Sought: a crystal among 9 crystals of the Cu3Au type that contain scandium whose bulk modulus is 52.5 GPa, within 7.0 GPa. The bulk modulus is obtained with r2SCAN in VASP, for one candidate at a time.

Listed below, for each candidate, is the volume per atom as obtained in earlier calculations.

\begin{tabular}{lr}
\hline
candidate & volume per atom (Å³) \\
\hline
ScNi3 & 12.4 \\
ScGa3 & 17.0 \\
ScAl3 & 17.1 \\
ScPt3 & 15.8 \\
Th3Sc & 30.8 \\
ScPd3 & 15.8 \\
ThSc3 & 26.7 \\
ScIn3 & 22.7 \\
ScIr3 & 15.1 \\
\hline
\end{tabular}

A trend known from earlier results for crystals of the Cu3Au type that contain scandium was used: a larger volume per atom mostly goes with a lower bulk modulus. The search begins with ScGa3, which gives 80.6 GPa. With the result too high, ScAl3 is taken next, as its volume per atom of 17.1 Å³ is larger. It gives 94.3 GPa. With ScAl3, the search moves away from the target, contrary to the rule of thumb. The volume per atom is therefore not decisive on its own. The search is continued. A crystal with a larger volume per atom is required, as the last value is too high. ScIn3, whose volume per atom is 22.7 Å³, yields 64.5 GPa. A straight line through the last two results puts the target at a volume per atom of about 25.0 Å³. Of the remaining candidates, ThSc3 comes closest (26.7 Å³), and it gives 53.6 GPa. The target of 52.5 GPa is matched within the tolerance by this crystal, and the search was closed after four runs.